This entry determines, by PBE calculations in Quantum ESPRESSO, the pressure at which Si4SnC5 (P3m1) attains a density of 4.291 g/cm³ within 0.006 g/cm³. Only the settings 0, 1.5, 3 and 6 GPa are open to calculation.

The first run, at 3 GPa, gives 4.233 g/cm³. So far the result is too low. It is known that pressure raises the density. This points me to 6 GPa, and that run gives 4.295 g/cm³. This meets the target of 4.291 g/cm³ within the tolerance, so no further run is needed.